I was looking for one among 11 crystals that contain phosphorus with a minimum direct gap of 1.831 eV, to within 0.040 eV. Each candidate was calculated in turn in the unnamed code using HSE06. For each candidate, the formation energy from earlier calculations is shown in the table.

| candidate | structure | formation energy (eV/atom) |
|---|---|---|
| ZnSnP2 | I-42d | -0.264 |
| Ba3ZnP2O | P4/mmm | -1.333 |
| GaIn2AsP2 | Cm | -0.377 |
| Ga4InP5 | R3m | -0.460 |
| Ga6SbAsP4 | C222 | -0.426 |
| In4AsP3 | R3m | -0.338 |
| AlIn2AsP2 | Cm | -0.452 |
| ZnSiP2 | I-42d | -0.390 |
| In2BAsP2 | Cm | -0.103 |
| Al6SbAsP4 | C222 | -0.605 |
| In6SbAsP4 | C222 | -0.295 |

Among crystals that contain phosphorus, earlier results showed formation energy and minimum direct gap mostly moving in opposite directions: a higher formation energy usually meant a smaller minimum direct gap. This guided the choice.

My first pick was In4AsP3, with a result of 1.007 eV.

Since the value was too low, I went for Al6SbAsP4, with a lower formation energy of -0.605 eV/atom. It came out at 1.807 eV.

That was within the tolerance of the target, so this crystal was the one I was looking for.